## Matching a target effective electron mass across crystals of space group Amm2

This page follows a search among 13 crystals of space group Amm2 for an effective electron mass of 0.678 mₑ, within 0.030 mₑ. Each candidate gets its own PBE calculation in SIESTA 5.4.2. We relax the crystal structures with PBEsol before these calculations. The table below lists the minimum direct gap of each candidate from earlier calculations.

```
candidate   minimum direct gap (eV)
MgZn2CdSe4                    1.508
ZrGe2SnO6                     1.614
BaSn2PbO6                     1.500
NaLiB2Cl8                     5.835
ZrHf2GeO8                     2.607
Zr3SiO8                       3.484
Ga3AlN4                       2.391
BaZr2PbO6                     3.769
TaPb2BiO6                     1.890
ZrHfSi2O8                     3.035
ZrSnPb2O6                     2.311
ZnBe3O4                       3.740
NaLiB2H8                      6.697
```

Among crystals of space group Amm2, a larger minimum direct gap mostly goes with a larger effective electron mass, according to earlier results. This guides which candidate we try.

1. We begin with ZrSnPb2O6 and obtain an effective electron mass of 0.330 mₑ.
2. This is too low, so we move to a crystal with a larger minimum direct gap: BaZr2PbO6, with 3.769 eV. It gives 0.616 mₑ.
3. The result is too low. Next comes NaLiB2Cl8, whose minimum direct gap is larger at 5.835 eV, and it yields 0.659 mₑ.

This crystal matches the target of 0.678 mₑ, and the search ends.